In this protocol the density of states near the Fermi level of 10 crystals that contain iron is calculated one crystal after the other with PBEsol in VASP until one of them reaches 1.00 states/eV per atom within 0.02 states/eV per atom.

The table below gives, for each candidate, the mean nearest-neighbour distance obtained in earlier calculations.

<table>
<tr><th>candidate</th><th>structure</th><th>mean nearest-neighbour distance (Å)</th></tr>
<tr><td>FeNi2Pt</td><td>Pmm2</td><td>2.516</td></tr>
<tr><td>In2Fe2SeC</td><td>P4mm</td><td>2.329</td></tr>
<tr><td>HfFeNO</td><td>R3m</td><td>2.114</td></tr>
<tr><td>LaFeNi4</td><td>P-6m2</td><td>2.498</td></tr>
<tr><td>Li2FeO2</td><td>P-3m1</td><td>1.938</td></tr>
<tr><td>TmInFe2</td><td>Heusler</td><td>2.766</td></tr>
<tr><td>Fe3Ni5</td><td>Pm</td><td>2.446</td></tr>
<tr><td>Fe3Ni2Rh</td><td>P3m1</td><td>2.424</td></tr>
<tr><td>MnFe2CoB4</td><td>Pm</td><td>1.954</td></tr>
<tr><td>InFe2O4</td><td>R-3m</td><td>1.998</td></tr>
</table>

Since earlier results for crystals that contain iron show a higher density of states near the Fermi level mostly accompanying a larger mean nearest-neighbour distance, this relation serves as a guide in the search. The calculation for In2Fe2SeC, the first candidate, yields 0.52 states/eV per atom. Since the result lies below the target, we turn to a crystal with a larger mean nearest-neighbour distance, namely LaFeNi4 at 2.498 Å. It gives 1.01 states/eV per atom. This lies within the tolerance around the target of 1.00 states/eV per atom, so this crystal is the one sought, found after two runs.